We look for the biaxial strain in the (010) plane that brings the volume per atom of YScN2 (C2) to 13.185 Å³, to within 0.040 Å³, calculating with PBEsol in VASP. The settings available for the runs were -2, -1, 0, +1 and +2 %, and no others.

Our first run is at 0 %, and it comes out at 12.772 Å³. The value so far is too low. Since stretching a crystal usually gives it more volume, the next setting should lie on the side that corrects this, so we try +2 %, which gives 13.162 Å³. The result is within the tolerance, so the search is complete after two runs in total.